Matching a required band gap within a set of crystals that contain aluminium

Using VASP at the G0W0@PBE level, I search 10 crystals that contain aluminium for a band gap of 4.01 eV, with a tolerance of 0.20 eV, calculating one candidate at a time. Before these calculations, I relaxed the crystal structures with a different method, PBE.

For guidance, the table below gives the known mean atomic mass of each candidate.

```
candidate   structure  mean atomic mass (u)
AlInO3            R32                 37.96
Al3SbP2          Imm2                 44.11
Al5Sb2As2P         C2                 55.92
AlGaBAs3         P3m1                 55.38
Al4AsP3         P-43m                 34.47
Ga3AlN4            Pm                 36.52
Y2AlGaO6          R-3                 37.05
LaYAl2O6        P-3m1                 37.78
AlIn2N3         I-4m2                 49.77
YAlO3          I4/mcm                 32.78
```

Since earlier results for crystals that contain aluminium mostly pair a higher mean atomic mass with a smaller band gap, I use the mean atomic mass to pick which candidate to try.

1. I begin with Al3SbP2 and find a band gap of 1.46 eV.
2. The value lies below the target, so I select YAlO3, with a lower mean atomic mass of 32.78 u. I find 5.50 eV.
3. The last two results, joined by a straight line, place the target at a mean atomic mass of roughly 36.96 u. I take Y2AlGaO6, whose mean atomic mass of 37.05 u is closest, and obtain 6.58 eV.
4. The value for Y2AlGaO6 runs against the expected trend, so I cannot rely on the mean atomic mass alone. With the result above the target, I move to AlInO3, whose mean atomic mass of 37.96 u is higher. The calculation gives 3.94 eV.

This crystal is the one sought, as its value is close enough to 4.01 eV to meet the tolerance.